A density of 15.7 g/cm³, within 0.5 g/cm³, is looked for among 13 crystals of three elements. Candidates are calculated singly with PBEsol in VASP. The mean atomic mass is already known for each candidate and is listed below.

```
candidate  structure  mean atomic mass (u)
LiMg14Zr        Amm2                    27
Fe2NiRu         R-3m                    68
CaGe4S5       I4/mmm                    49
HfSn3S8         R-3m                    66
RePbO3        P6_3mc                    88
ZnCuPt2      Heusler                   130
Rb3TeF         Pm-3m                    81
SnSiO4          Fmmm                    35
AlAgTe2        I-42d                    98
Hf5WN6        P4/mmm                    97
BaAsH            R3m                    71
HfMoN             Pm                    96
PdPtSi         P-62m                   110
```

Earlier results for crystals of three elements show that those with a higher mean atomic mass mostly have a higher density. This was used to guide the choice of candidates.

The first candidate is SnSiO4, for which 2.5 g/cm³ is obtained.

The value lies below the target, and a candidate with a higher mean atomic mass is taken: PdPtSi (110 u), which gives 12.9 g/cm³.

Fitting a straight line to the last two results gives a mean atomic mass of about 130 u. So ZnCuPt2 is next, at 130 u. Its result is 15.9 g/cm³.

Since the result lies within the tolerance of the target, the search among the crystals is ended here, after three runs.